The aim was to find the biaxial strain in the (001) plane at which the density of TiTa2NbC4 (Cmmm) reached 10.20 g/cm³ within 0.02 g/cm³. This was determined from MACE-MPA-0 calculations in MACE 0.3.16. The grid of settings comprised -1.6, -0.8, 0, +0.8 and +1.6 % only.

The initial setting was -1.6 %, giving 10.63 g/cm³. The result was too high. It is known that stretching a crystal usually lowers its density. The search therefore moved to -0.8 %, and this run gave 10.52 g/cm³. According to a linear estimate based on the last two runs, the target lay at about +1.53 %. The next run was therefore made at +1.6 %, giving 10.19 g/cm³. This lay close enough to the target of 10.20 g/cm³, and the search stopped after three runs.

Each calculation reported in this section appears in the table below, in the order in which it was run.

```
strain (%)	density (g/cm³)
-1.6	10.63
-0.8	10.52
1.6	10.19
```